The aim here is to find the strain along [001] under uniaxial stress at which the minimum direct gap of Mg2SiO4 (spinel) equals 4.67 eV to within 0.01 eV. The calculations use WC as implemented in SIESTA. Before these calculations, all structures were relaxed with PBEsol. Calculations are available only at 0, +0.8, +1.6 and +2.4 %.

At 0 %, the starting point, the value is 4.85 eV. A value that is too high at the extreme setting of the range leaves only one direction open. The search continued with +1.6 % and obtained 4.73 eV. A straight line through the previous two results crosses the target at about +2.40 %. Taking the nearest available setting, +2.4 %, yields 4.67 eV. This satisfies the tolerance around the target 4.67 eV, and the search concludes after three runs.